Which of 15 films that contain arsenic has an electron affinity of 4.20 eV, within 0.03 eV? We answer this one candidate at a time. Each calculation uses LDA in CP2K 2026.2. Before these calculations, the structures had been relaxed with PBEsol.

Each candidate's band gap was calculated before. The values are listed here.

\begin{tabular}{lrrr}
\hline
candidate & crystal structure & film & band gap (eV) \\
\hline
InAs(10-10) & wurtzite & 7.4 Å & 0.783 \\
Ga5InAs6(010) & Cm & 12.2 Å & 0.805 \\
GaInSbAs(11-20) & P3m1 & 8.6 Å & 0.956 \\
ScAlIn2As4(11-20) & P3m1 & 8.4 Å & 1.197 \\
Ga2InSbAs2(11-20) & P3m1 & 8.4 Å & 0.803 \\
Ga2InAsP2(010) & Imm2 & 12.0 Å & 0.545 \\
GaAs(10-10) & wurtzite & 13.9 Å & 0.704 \\
Al4AsP3(11-20) & R3m & 7.8 Å & 1.236 \\
AlGa2AsP2(010) & Cm & 7.8 Å & 1.097 \\
AlGa2As2P(11-20) & P3m1 & 4.0 Å & 1.719 \\
AgAsPI(110) & Pmm2 & 5.5 Å & 0.279 \\
AlIn2As3(100) & Imm2 & 6.3 Å & 0.368 \\
Al2GaBSb2As2(010) & Cm & 10.0 Å & 0.678 \\
GaIn2As2P(11-20) & P3m1 & 6.2 Å & 0.364 \\
AlInSbAs(11-20) & P3m1 & 8.7 Å & 1.158 \\
\hline
\end{tabular}

The choice rests on earlier results for films that contain arsenic. There, a larger band gap mostly comes with a smaller electron affinity. The first calculation is for AlInSbAs(11-20). It yields 4.03 eV. The value falls short of the target. We pick a smaller band gap. Ga5InAs6(010) has 0.805 eV and yields 4.15 eV. The last two results define a straight line. It reaches the target at a band gap of roughly 0.658 eV. The nearest candidate left is Al2GaBSb2As2(010), at 0.678 eV, which gives 4.50 eV. The linear estimate from the last two results is a band gap of about 0.787 eV. The closest remaining candidate is InAs(10-10), with 0.783 eV. Its result is 4.22 eV. This crystal is the one we were looking for. The search ends.